Target for Y3Al2GaIn2N8 (Cm): mean nearest-neighbour distance of 2.1751 Å, tolerance 0.0008 Å. The setting varied is strain along [100] under uniaxial stress. Calculations use PET-OMAD-S in UPET. Runs are possible only at -2.4, -1.2, 0, +1.2 and +2.4 %.

The starting run, at 0 %, yields 2.1730 Å.

Below target. One run does not show which way to go, so −1.2 % is tried next: 2.1751 Å. The target is met within tolerance after two runs. No further runs.